## Selecting from crystals of space group F-43m by density of states near the Fermi level

Which of 9 crystals of space group F-43m has a density of states near the Fermi level of 0.410 states/eV per atom, within 0.010 states/eV per atom? The density of states near the Fermi level is calculated with PBEsol in Elk, one candidate at a time. The calculations start from structures already relaxed with PBE. The table gives the mean atomic mass, already known, for every candidate.

| candidate | mean atomic mass (u) |
|---|---|
| TaPd5 | 119 |
| NiCu2Sn | 76 |
| HfPd5 | 118 |
| AgAu2Pd | 152 |
| ZnBe4Cu | 27 |
| AlNiCu2 | 53 |
| NiCu2Ag | 73 |
| ZnBe4Ag | 35 |
| InNiCu2 | 75 |

Among crystals of space group F-43m, a higher mean atomic mass mostly goes with a higher density of states near the Fermi level, according to earlier results. The choice of candidate follows this. First up is InNiCu2, with a result of 0.440 states/eV per atom. Too high, so the search moves to a lower mean atomic mass. NiCu2Ag, at 73 u, gives 0.470 states/eV per atom. NiCu2Ag goes the wrong way, which shows that mean atomic mass is not all that matters. The search continues from here. Since the value is too high, AlNiCu2 follows, with its lower mean atomic mass of 53 u. The result is 0.414 states/eV per atom. This crystal meets the target within the tolerance, which ends the search.